Search over share of Al replaced by Ga for a set lattice parameter a in RbAlO2 (Fd-3m)

Calculations with PBEsol, run in VASP, are used to find the share of Al replaced by Ga at which RbAlO2 (Fd-3m) has a lattice parameter a of 8.131 Å to within 0.020 Å. The available settings are limited to 0, 25, 50, 75 and 100 %.

A first run at 0 % yields 8.044 Å. The first run used a setting at one end of the available range, and its value was too low. Only settings on one side therefore remain, and the next is 25 %, which gives 8.118 Å. That is close enough to 8.131 Å, and the search finishes here.